The aim is to find the pressure at which the minimum direct gap of InP (zinc blende) reaches 0.956 eV, within 0.020 eV. Calculations with PBEsol in Elk are used. Results can be obtained for 0, 1.5, 3 and 6 GPa, but not for intermediate or other settings.

Starting at 0 GPa, the result is 0.561 eV.

With the value of the first run too low at the extreme setting, the search can proceed in one direction only. It continues with 1.5 GPa, giving 0.675 eV.

Fitting a straight line to the last two runs puts the target near 5.2 GPa. At 6 GPa, the nearest available setting, the result is 0.963 eV.

The result is within tolerance, which ends the search after three runs.